The question here is at which pressure the mean nearest-neighbour distance of SrIBr (P4/nmm) reaches 3.30 Å, within 0.01 Å. We answer it with PBE calculations in VASP. We can run the calculation at 0, 0.5, 1 and 1.5 GPa, and at no other setting.

At 0.5 GPa, the first calculation gives 3.32 Å. The result so far is too high, and pressure usually brings the atoms closer together. On that basis the search continues with 1.5 GPa, which returns 3.28 Å.

Following a straight line through the last two runs leads to roughly 1.00 GPa. The closest available setting, 1 GPa, yields 3.30 Å. That is close enough to the target of 3.30 Å, and the search stops after three runs.